## Finding the biaxial strain in the (110) plane that gives GaCuS2 (I-42d) a target minimum direct gap

The goal is a minimum direct gap of 2.116 eV, within 0.020 eV, for GaCuS2 (I-42d), and the setting we vary is the biaxial strain in the (110) plane. All runs use B1WC in VASP 6.6.1. Before these calculations, all structures were relaxed with HSE06. Because runs can only be done at -3.6, -2.4, -1.2 and 0 %, the question has to be settled at one of these settings.

The first run, at 0 %, gives 2.024 eV. Since the extreme setting we began with gave a value that was too low, the search could only proceed in one direction. Running -2.4 % next gave 2.147 eV. The target falls between the values at -2.4 % and 0 %. A run at -1.2 %, in between, yields 2.070 eV. The search ends without a setting that meets the tolerance. The target of 2.116 eV lies between the results for the neighbouring settings -2.4 % and -1.2 %, but neither comes close enough. The nearer of the two is -2.4 %, with 2.147 eV, and a straight line between the two results reaches the target at about -1.9 %.